## A target mean nearest-neighbour distance among crystals that contain tungsten

Among 10 crystals that contain tungsten, one with a mean nearest-neighbour distance of 2.609 Å is sought, within 0.030 Å. The mean nearest-neighbour distance comes from PBE runs in CP2K 2026.2, one candidate after the other. The table lists the known mean atomic mass for each candidate.

\begin{tabular}{lr}
\hline
candidate & mean atomic mass (u) \\
\hline
TaW (Imma) & 182.39 \\
Ti2WMoCN (Imm2) & 66.92 \\
W2TeO9 (Cmmm) & 53.27 \\
Cd3WPb3Sb2O14 (P321) & 70.01 \\
TiTa2WSi4 (Pmm2) & 88.24 \\
TiAlWC (P-3m1) & 67.67 \\
HfTiWMoSi4 (Pmm2) & 77.31 \\
WMoN3F3 (Cm) & 47.35 \\
Nb2W (CdI2 type) & 123.22 \\
NbWSi3Ge (Amm2) & 72.27 \\
\hline
\end{tabular}

In earlier results for crystals that contain tungsten, mean atomic mass and mean nearest-neighbour distance mostly rise together. A candidate with a higher mean atomic mass is therefore expected to have a larger mean nearest-neighbour distance. Starting with TaW gives 2.765 Å. Too high. Next comes Nb2W, with a lower mean atomic mass of 123.22 u. Result: 2.818 Å. The result of Nb2W is further from the target, not closer. So more than the mean atomic mass is at work. The search goes on. Since the value is too high, TiTa2WSi4 is tried next for its lower mean atomic mass of 88.24 u. It gives 2.625 Å. With 2.625 Å, TiTa2WSi4 meets the target of 2.609 Å.